This page tracks a search through 8 crystals that contain silicon for a band gap of 1.117 eV within 0.100 eV, with each candidate calculated separately in VASP at the HSE06 level. Before these calculations, all structures were relaxed with PBE.

Each candidate's mean atomic mass is known in advance, as shown in the following table.

\begin{tabular}{lrr}
\hline
candidate & structure & mean atomic mass (u) \\
\hline
MgSc2SiO6 & P-6m2 & 24 \\
ZrSiS & P4/nmm & 50 \\
Si5Ge & Imm2 & 36 \\
SiO2 & P6\_422 & 20 \\
Si2Ge3Sn5 & Cm & 87 \\
Si9Ge5 & R3m & 44 \\
SiGe4Sn & P3m1 & 73 \\
SiGe5 & P-62m & 65 \\
\hline
\end{tabular}

To pick candidates, we rely on what earlier results for crystals that contain silicon show: those with a higher mean atomic mass mostly have a smaller band gap.

The search begins with SiGe5, at 0.493 eV.

Below target. A candidate with a lower mean atomic mass is taken: ZrSiS, mean atomic mass = 50 u, giving 0.000 eV.

With ZrSiS the value moved the wrong way, so factors other than the mean atomic mass must play a part. The search goes on. Because the result is too low, we choose Si9Ge5 next, whose mean atomic mass of 44 u is lower. Its value is 1.077 eV.

This is the crystal we were looking for, so the search ends here, after three runs.